# TiSi (Cmmm): matching a target mean nearest-neighbour distance by adjusting the strain along [001] under uniaxial stress

Using UPET 0.3.1 with PET-OMat-S, we search for the strain along [001] under uniaxial stress at which TiSi (Cmmm) has a mean nearest-neighbour distance of 2.654 Å, to within 0.001 Å. Runs can be done at 0, +0.5, +1 and +1.5 %, but not at any setting in between or beyond.

The search begins at 0 %, with a result of 2.636 Å.

Physics helps here: stretching a crystal usually moves its atoms apart. As the current value is too low, we move to +1 %. The result is 2.648 Å.

A linear estimate from the last two runs points to about +1.50 %. We use +1.5 %, the nearest setting we can run, and obtain 2.654 Å.

This lies within the tolerance, and we stop here after three runs.

For reference, here are all the runs in the order they were carried out.

```
strain (%)  mean nearest-neighbour distance (Å)
0                                         2.636
1                                         2.648
1.5                                       2.654
```